Screening crystals that contain hafnium for a target minimum direct gap

Among 12 crystals that contain hafnium, the aim is to find one whose minimum direct gap is 5.0 eV, within 0.2 eV. Each candidate is calculated in turn with GLLB-SC using GPAW. The geometries come from an earlier relaxation with PBE.

The table below gives the mean atomic mass of every candidate, which is known in advance.

```
candidate          structure  mean atomic mass (u)
Hf2N2O                    Cc                    80
SrHfO3      cubic perovskite                    63
ZrHfO4                  Cmmm                    56
HfGeO3                  Amm2                    60
Hf3Si3N8                  Pm                    52
ZrHfS4                 P-4m2                    66
HfTl2As2S6               P-3                    84
Hf3N4                  Fd-3m                    84
HfGeO3      cubic perovskite                    60
HfS2                P4_2/nmc                    81
HfTiO4                    Pc                    48
CaHfAl2O6               Imm2                    37
```

Earlier results for crystals that contain hafnium show that those with a higher mean atomic mass mostly have a smaller minimum direct gap. This guides the choice of the next candidate. For the first candidate, ZrHfO4, the result is 6.6 eV. That is too high, so a crystal with a higher mean atomic mass comes next: ZrHfS4, whose mean atomic mass is 66 u. It gives 2.0 eV. Too low, so HfGeO3 (Amm2) is tried next, with a lower mean atomic mass of 60 u. Its result is 4.9 eV. This crystal is the one that was looked for, so the search ends after three runs.